Candidates come from a set of 15 crystals of space group Pa-3, and r2SCAN calculations in the unnamed plane-wave code give the transverse speed of sound of each in turn until one reaches 1.80 km/s, within 0.10 km/s.

The following table lists the volume per atom for each candidate, taken from earlier calculations.

| candidate | volume per atom (Å³) |
|---|---|
| PdSe2 | 20.2 |
| FeS2 | 13.2 |
| PtAs2 | 18.1 |
| AlAs | 21.2 |
| PdTe2 | 24.7 |
| NiAs2 | 15.8 |
| RuO2 | 9.4 |
| IrO2 | 9.7 |
| GeO2 | 8.6 |
| OsS2 | 14.9 |
| RuTe2 | 22.3 |
| PtSe2 | 19.7 |
| MoP2 | 18.2 |
| HfO2 | 11.4 |
| RuS2 | 14.9 |

For crystals of space group Pa-3, earlier results indicate that the volume per atom and the transverse speed of sound mostly move in opposite directions. The search therefore picks candidates by their volume per atom.

1. The first candidate is GeO2, with a transverse speed of sound of 5.04 km/s.
2. Too high, so we turn to RuTe2, whose volume per atom of 22.3 Å³ is larger. It gives 3.10 km/s.
3. This is too high, so the next candidate has a larger volume per atom: PdTe2, at 24.7 Å³. It gives 1.74 km/s.

This crystal is the one the search looks for, so the search ends here.